Task: among 16 sheets that contain hafnium, find one with a band gap of 1.0 eV, within 0.1 eV. Each candidate is calculated in turn with PBE+D3(BJ) in VASP 6.6.1.

Earlier calculations provide the mean nearest-neighbour distance. The table shows it for each candidate.

| candidate | form | mean nearest-neighbour distance (Å) |
|---|---|---|
| HfTe2 | single layer | 2.879 |
| HfTe3 | single layer | 2.886 |
| ZrHfSe6 | 2 layers | 2.574 |
| HfPt2Se5S | single layer | 2.510 |
| ZrHfVTe6 | 2 layers | 2.798 |
| Hf2TaSe4S2 | 2 layers | 2.570 |
| ZrHf2Se2S4 | single layer | 2.568 |
| Hf4TiS10 | single layer | 2.500 |
| Zr2HfTiS8 | 2 layers | 2.425 |
| HfS3 | 2 layers | 2.333 |
| ZrHfP2Cl2 | 2 layers | 2.560 |
| ZrHf4Se10 | 2 layers | 2.669 |
| Hf2Sn2Se5S3 | 2 layers | 2.616 |
| ZrHf4S10 | 2 layers | 2.538 |
| ZrHf2Se3S3 | 3 layers | 2.579 |
| ZrHf2Se6 | 2 layers | 2.668 |

The rule for sheets that contain hafnium is simple. A larger mean nearest-neighbour distance mostly comes with a smaller band gap. So mean nearest-neighbour distance guides the search. The calculation for ZrHfSe6 comes first. It gives a band gap of 0.0 eV. That is too low. So a crystal with a smaller mean nearest-neighbour distance is next: HfS3, with 2.333 Å. It gives 1.0 eV. The result meets 1.0 eV. This is the crystal we sought, found after two runs.